### Which share of P replaced by Sb gives MnFeP (P-62m) the wanted maximum atomic spin moment

At which share of P replaced by Sb does the maximum atomic spin moment of MnFeP (P-62m) reach 3.456 μB, within 0.020 μB? We answer this with r2SCAN calculations in VASP 6.6.1. The available runs cover 0, 33.3, 66.7 and 100 % and no other settings.

The first run, at 100 %, gives 3.683 μB.

The first run uses a setting at the end of the available range and gives a value that is too high. Only settings on one side remain, so the next run uses 33.3 %, which gives 3.237 μB.

A straight line through the last two runs reaches the target at about 66 %. The nearest available setting is 66.7 %, which gives 3.452 μB.

That is within the tolerance, which ends the search after three runs.